We looked for the biaxial strain in the (0001) plane that brings the maximum zone-centre phonon frequency without LO shift of MgZnO2 (R3m) to 645.6 cm⁻¹ (tolerance 0.9 cm⁻¹), calculating with rigid-ion Morse in LAMMPS 22 Jul 2025. Only 0, +0.5, +1 and +1.5 % can be used as settings for the runs.

The first run, at +0.5 %, gives 642.9 cm⁻¹. The value lies below the target, so a second point at +1.5 % was calculated to fix the direction. It gives 634.5 cm⁻¹. A straight line through the last two runs reaches the target at about +0.18 %. The nearest available setting is 0 %, which gives 647.5 cm⁻¹. The target of 645.6 cm⁻¹ is bracketed by 0 % and +0.5 %, which sit next to each other among the settings. Neither result is within the tolerance. 0 % is the nearer, at 647.5 cm⁻¹, and a straight line between the two reaches the target at about +0.21 %.

All runs are collected in the following table, in the order in which they were performed.

| strain (%) | max. phonon at Γ, no LO shift (cm⁻¹) |
|---|---|
| 0.5 | 642.9 |
| 1.5 | 634.5 |
| 0 | 647.5 |